### Strain along [010] under uniaxial stress as a route to a target volume per atom in ZrSeS (C2/m)

For ZrSeS (C2/m), we seek the strain along [010] under uniaxial stress at which the volume per atom comes to 23.419 Å³ within 0.010 Å³, using PET-OMat-S+D3(BJ) calculations in UPET. Calculations are available only at -0.75, 0, +0.75 and +1.5 %, so the answer must be chosen from these settings.

The search begins at +0.75 % with a value of 23.328 Å³.

The value so far is too low. Since stretching a crystal usually gives it more volume, the next run uses +1.5 %, which gives 23.418 Å³. This agrees with the target of 23.419 Å³ within the tolerance, so the search ends after two runs.